## A screen of films that contain oxygen for a given work function

Which of 14 films that contain oxygen has a work function of 4.49 eV, within 0.10 eV? We calculate the work function for one candidate at a time, with PBEsol in Quantum ESPRESSO. Earlier calculations give the mean nearest-neighbour distance of each candidate. The table below lists them.

```json
[
  {"candidate": "RuWO4(100)", "crystal structure": "Cmmm", "film": "10.1 Å", "mean nearest-neighbour distance (Å)": 1.9212},
  {"candidate": "VO2(100)", "crystal structure": "rutile", "film": "9.1 Å", "mean nearest-neighbour distance (Å)": 1.8249},
  {"candidate": "Ba2PdO3(001)", "crystal structure": "Immm", "film": "6.6 Å", "mean nearest-neighbour distance (Å)": 2.2704},
  {"candidate": "Ti2SO(010)", "crystal structure": "Imm2", "film": "9.2 Å", "mean nearest-neighbour distance (Å)": 2.1178},
  {"candidate": "Ir2SO3(100)", "crystal structure": "–", "film": "9 Å, S at the surface", "mean nearest-neighbour distance (Å)": 1.9972},
  {"candidate": "TaWO4(100)", "crystal structure": "Cmmm", "film": "3.5 Å", "mean nearest-neighbour distance (Å)": 1.9533},
  {"candidate": "LiTiO2(001)", "crystal structure": "–", "film": "8 Å, Ti at the surface", "mean nearest-neighbour distance (Å)": 1.9991},
  {"candidate": "MoO2(100)", "crystal structure": "P4_2/mnm", "film": "6.9 Å", "mean nearest-neighbour distance (Å)": 1.9184},
  {"candidate": "Ti2CO(10-10)", "crystal structure": "R-3m", "film": "3.5 Å", "mean nearest-neighbour distance (Å)": 1.9713},
  {"candidate": "TiCrO4(100)", "crystal structure": "Cmmm", "film": "6.4 Å", "mean nearest-neighbour distance (Å)": 1.8108},
  {"candidate": "TaCrO4(010)", "crystal structure": "Cmmm", "film": "13.1 Å", "mean nearest-neighbour distance (Å)": 1.9400},
  {"candidate": "NbVCO(11-20)", "crystal structure": "R3m", "film": "6.1 Å", "mean nearest-neighbour distance (Å)": 1.9815},
  {"candidate": "MgNiO2(11-20)", "crystal structure": "R-3m", "film": "6.0 Å", "mean nearest-neighbour distance (Å)": 1.9938},
  {"candidate": "VRuO4(100)", "crystal structure": "Cmmm", "film": "9.8 Å", "mean nearest-neighbour distance (Å)": 1.8784}
]
```

Earlier results for films that contain oxygen show a pattern. Those with a larger mean nearest-neighbour distance mostly have a smaller work function. We use this to choose the next candidate.

1. We start with Ti2SO(010). The result is 3.66 eV.
2. The result is too low. A crystal with a smaller mean nearest-neighbour distance should help. We choose LiTiO2(001), at 1.9991 Å, and get 2.41 eV.
3. Against the rule of thumb, LiTiO2(001) takes us away from the target. The mean nearest-neighbour distance is not the only factor. The search continues. Since the result is too low, the search turns to VO2(100), whose mean nearest-neighbour distance is smaller at 1.8249 Å. Its result is 5.71 eV.
4. Linear estimate puts the mean nearest-neighbour distance at about 1.8893 Å, so VRuO4(100) (1.8784 Å) is next. It gives 5.27 eV.
5. A linear estimate through the two most recent results gives a mean nearest-neighbour distance of about 1.9732 Å. Of the candidates still available, Ti2CO(10-10) lies nearest at 1.9713 Å, and its result is 3.12 eV.
6. The straight line through the last two results reaches the target at a mean nearest-neighbour distance of about 1.9121 Å, and MoO2(100) (1.9184 Å) is closest among those left. It gives 4.53 eV.

It is within the tolerance, so the search ends with this crystal.